The aim is the biaxial strain in the (001) plane at which W4Te5Se3 (Pm) has a volume per atom of 23.24 Å³ (tolerance 0.02 Å³). Runs were done with PBE+D3(BJ) in GPAW 26.7.0. There are no runs outside 0, +0.5, +1 and +1.5 %, so intermediate settings cannot be checked.

A first run at +1.5 % yields 23.38 Å³. The value so far is too high. Since stretching a crystal usually gives it more volume, the next setting to try is +1 %, which gives 23.24 Å³. This meets the target within the tolerance. Total: two runs.